The question here is at which biaxial strain in its plane the electron affinity of Sn4TeSe3 (single layer) reaches 3.336 eV, within 0.005 eV. We answer it with HSE12s calculations in VASP 6.6.1. These calculations start from structures that had previously been relaxed with HSE06. Only the settings 0, +0.75, +1.5 and +2.25 % were available for the runs.

At 0 %, the starting point, the result is 3.242 eV. With the first run at the extreme setting and its value too low, there is no room to move outward. The search proceeds with +0.75 % and obtains 3.247 eV. The change was in the right direction but too small, so we go on to +1.5 % and obtain 3.295 eV. From a straight line through the latest two values, the target falls at roughly +2.14 %. Running the nearest setting, +2.25 %, gives 3.338 eV. This is within the tolerance of the target, so the search ends here.

For reference, every run from the preceding steps is collected here in chronological order.

```json
[
  {"strain (%)": 0, "electron affinity (eV)": 3.242},
  {"strain (%)": 0.75, "electron affinity (eV)": 3.247},
  {"strain (%)": 1.5, "electron affinity (eV)": 3.295},
  {"strain (%)": 2.25, "electron affinity (eV)": 3.338}
]
```